### A screen of crystals of space group R3m by minimum direct gap

Among 13 crystals of space group R3m, the question is which has a minimum direct gap of 2.88 eV, within 0.10 eV. To answer it, candidates are calculated in turn with r2SCAN+D3(BJ) in the unnamed plane-wave code.

For each candidate, the volume per atom is already known from previous calculations:

| candidate | volume per atom (Å³) |
|---|---|
| InBiTe3 | 33.2 |
| ZrSi4C5 | 11.4 |
| Al2TeSe | 28.0 |
| Al2SbP | 24.4 |
| Sc3ZnGaCdO8 | 11.9 |
| BiSbTe2S | 30.6 |
| InBiSe3 | 27.2 |
| InBiS3 | 24.2 |
| Si4SnC5 | 11.3 |
| GaAlP2 | 20.4 |
| Rb4CdAsP | 40.8 |
| SeCO | 23.0 |
| WS2 | 18.0 |

Earlier data on crystals of space group R3m show a tendency that helps here. Those with a larger volume per atom mostly have a smaller minimum direct gap, and the next candidate is chosen accordingly.

The search starts with GaAlP2, which gives 1.31 eV. The result falls short, and the next choice is Si4SnC5, whose volume per atom of 11.3 Å³ is smaller. It yields 2.84 eV. With this result the search is complete, and this is the crystal that was looked for.